At what share of As replaced by P is the lattice parameter c of GaAlAs2 (Pmc2_1) equal to 6.4467 Å, within 0.0100 Å? PBEsol calculations in VASP 6.6.1 give the answer. The available settings are 0, 25, 50, 75 and 100 %, and no others can be run.

The search starts at 100 %, with a result of 6.3308 Å.
Starting at the extreme setting left a value that is too low. Every remaining setting lies on one side. The next run uses 75 % and gives 6.3902 Å.
A straight line through the two latest runs points to about 51 %. The run at 50 %, closest to it, gives 6.4508 Å.
Close enough to the target. Search finished after three runs.